Among 11 single layers that contain bromine, one with a band gap of 3.6 eV, within 0.1 eV, is sought. The band gap is obtained with r2SCAN in VASP, one candidate per run.

The table lists the mean nearest-neighbour distance of each candidate, taken from earlier calculations.

| candidate | mean nearest-neighbour distance (Å) |
|---|---|
| CdGeBr6 | 2.54 |
| HgGeBr6 | 2.54 |
| Cr2IBr3Cl2 | 2.46 |
| TiBrO | 2.20 |
| SbAsI3BrCl2 | 2.52 |
| CuBr | 2.46 |
| ZnGeBr6 | 2.51 |
| InBr | 2.96 |
| CoBrCl | 2.49 |
| CrBr3 | 2.51 |
| TlBr | 3.08 |

The choice is guided by earlier results for single layers that contain bromine: a larger band gap is mostly found where the mean nearest-neighbour distance is larger.

ZnGeBr6 is calculated first and gives 1.9 eV.

To bring the value up, InBr is calculated next, with a larger mean nearest-neighbour distance of 2.96 Å. It yields 2.9 eV.

Since the value is below the target, a crystal with a larger mean nearest-neighbour distance is chosen next. This is TlBr (3.08 Å), which gives 3.5 eV.

After three runs, TlBr gives 3.5 eV and meets the target.